Here we search among crystals. There are 16 crystals that contain phosphorus to choose from. We want a Fermi velocity of 4.561 ×10⁵ m/s (within 0.100 ×10⁵ m/s). Each calculation uses GPAW 26.7.0 with PBEsol and covers one candidate. The structures used here were not relaxed with the same method. They had been relaxed with PBE first. Below is the known mean atomic mass of each candidate.

```json
[
  {"candidate": "TaP (WC type)", "mean atomic mass (u)": 105.96},
  {"candidate": "MgCuPI (Pmm2)", "mean atomic mass (u)": 61.43},
  {"candidate": "MgCuPBr (Pmm2)", "mean atomic mass (u)": 49.68},
  {"candidate": "WP (I4_1md)", "mean atomic mass (u)": 107.41},
  {"candidate": "Ga2BiP (R3m)", "mean atomic mass (u)": 94.85},
  {"candidate": "VP (NiAs type)", "mean atomic mass (u)": 40.96},
  {"candidate": "ZnGeSbP (Pmm2)", "mean atomic mass (u)": 72.69},
  {"candidate": "HfP (rock salt)", "mean atomic mass (u)": 104.73},
  {"candidate": "Co2PI (P-6m2)", "mean atomic mass (u)": 68.94},
  {"candidate": "Nb2AsP (Imm2)", "mean atomic mass (u)": 72.93},
  {"candidate": "HfP (NiAs type)", "mean atomic mass (u)": 104.73},
  {"candidate": "GaSbP2 (P-4m2)", "mean atomic mass (u)": 63.36},
  {"candidate": "Nb2AsP (P-6m2)", "mean atomic mass (u)": 72.93},
  {"candidate": "ZnSiSbP (Pmm2)", "mean atomic mass (u)": 61.55},
  {"candidate": "HfMoP2 (Imm2)", "mean atomic mass (u)": 84.10},
  {"candidate": "NiSnPF (P4/mmm)", "mean atomic mass (u)": 56.84}
]
```

Among crystals that contain phosphorus, a higher mean atomic mass mostly goes with a higher Fermi velocity. This guides our choice.

Candidate one is ZnGeSbP, with a result of 3.578 ×10⁵ m/s.

With the result below the target, the search moved to HfMoP2, whose mean atomic mass is higher at 84.10 u, and obtained 2.996 ×10⁵ m/s.

This is a setback. HfMoP2 took us away from the target, against the rule of thumb. The mean atomic mass alone does not decide the result. We go on. Since the value is too low, a crystal with a higher mean atomic mass is chosen next. This is TaP, with 105.96 u, and it gives 4.017 ×10⁵ m/s.

To bring the value up, the next candidate has a higher mean atomic mass: WP (107.41 u). The result is 4.658 ×10⁵ m/s.

This crystal is the one we were looking for.